In this exercise, the thickness of a film with (110) faces is varied until the mean nearest-neighbour distance of InAgSe2 (I-42d) lies within 0.0010 Å of 2.5536 Å. The mean nearest-neighbour distance is calculated with r2SCAN+D3(BJ)-ATM in the unnamed plane-wave code. Keep in mind that calculations are possible at 6.4, 8.6, 10.7 and 12.9 Å only.

We start at 10.7 Å and obtain 2.5705 Å. This is too high, and a single run does not show which way to go, so a second run is made at 8.6 Å. It gives 2.5609 Å. That moved in the right direction, though not far enough. Going further, to 6.4 Å, gives 2.5542 Å. That is close enough to 2.5536 Å to lie within the tolerance, so the search stops after three runs.